The aim of this series of runs is to find the pressure at which the lattice parameter a of Si5SnC6 (P3m1) reaches 3.1435 Å, within 0.0020 Å. Each run is a PET-OMat-S calculation in UPET 0.3.1. Calculations in this data set can be run only at 0, 1.5, 3, 4.5 and 6 GPa, and no intermediate settings are available.

The initial run is made at 1.5 GPa and gives 3.1669 Å. The value so far was too high, and since pressure usually shortens the lattice parameters, the search moved to 3 GPa, which gave 3.1584 Å. Drawing a straight line through the two most recent results puts the target at about 5.6 GPa. The closest setting that can be used is 6 GPa, which gives 3.1423 Å. The result falls within the tolerance around the target 3.1435 Å, which ended the search after three runs.